Finding the pressure that gives H4C9N2O (C2/m) a wanted minimum optical phonon frequency

Here we search for the pressure that gives H4C9N2O (C2/m) a minimum optical phonon frequency of 65.4 cm⁻¹, within 0.8 cm⁻¹, using r2SCAN+D3(BJ) in the unnamed plane-wave code. The choice is limited to 0, 1, 2 and 4 GPa, the only settings at which runs can be made.

The search begins at 0 GPa, which gives 54.7 cm⁻¹. The first result, taken at an end of the range, was too low. That leaves settings on one side only, so we go on with 2 GPa, which yields 65.7 cm⁻¹. That is close enough to the target of 65.4 cm⁻¹, and we are done after two runs.